Minimum direct gap across crystals that contain zinc: a screening study

This search covers 9 crystals that contain zinc, and the aim is a minimum direct gap of 0.799 eV within 0.050 eV. Candidates are calculated one by one with LDA in CP2K. The crystal structures had been relaxed with r2SCAN before these calculations. For every candidate, the known mean atomic mass is given in the following table.

```json
[
  {"candidate": "Zn5SeS4", "structure": "Imm2", "mean atomic mass (u)": 53},
  {"candidate": "MgZnAl4O8", "structure": "F-43m", "mean atomic mass (u)": 23},
  {"candidate": "Zn3AlInO6", "structure": "R3m", "mean atomic mass (u)": 39},
  {"candidate": "Zn2CdSe3", "structure": "P3m1", "mean atomic mass (u)": 80},
  {"candidate": "Zn5Te2Se3", "structure": "R3m", "mean atomic mass (u)": 82},
  {"candidate": "Zn5Te2Se2S", "structure": "Imm2", "mean atomic mass (u)": 77},
  {"candidate": "ZnS", "structure": "zinc blende", "mean atomic mass (u)": 49},
  {"candidate": "MgZn3Te2Se2", "structure": "Pm", "mean atomic mass (u)": 79},
  {"candidate": "La2ZnNiO6", "structure": "R-3", "mean atomic mass (u)": 50}
]
```

In earlier results for crystals that contain zinc, the minimum direct gap is mostly smaller where the mean atomic mass is higher. This is used to choose the next candidate.

For Zn5SeS4, the first candidate, the minimum direct gap comes out as 1.559 eV.

Since the result is above the target, the next candidate has a higher mean atomic mass. The choice is MgZn3Te2Se2 (79 u), which gives 0.864 eV.

This is too high, so a crystal with a higher mean atomic mass is next: Zn2CdSe3, with 80 u. It gives 0.531 eV.

Here the screening comes to an end with no hit. The rule behind the search, together with the results so far, calls for a mean atomic mass between 79 u and 80 u, and the list of untried candidates holds none in that range. With 0.864 eV, the value for MgZn3Te2Se2 was the closest.